Using rev-vdW-DF2 in VASP, I searched for the pressure at which Al2In4Sb3N3 (P3m1) has a lattice parameter a of 3.313 Å, within 0.001 Å. Calculations are possible at 0, 0.5, 1 and 1.5 GPa only, and at no other setting.

The first run, at 0 GPa, gives 3.321 Å. The current value is too high. From physics, pressure usually shortens the lattice parameters. The next setting is therefore 0.5 GPa, and there the value is 3.313 Å. The result meets the target of 3.313 Å within the tolerance, so the search ends after two runs.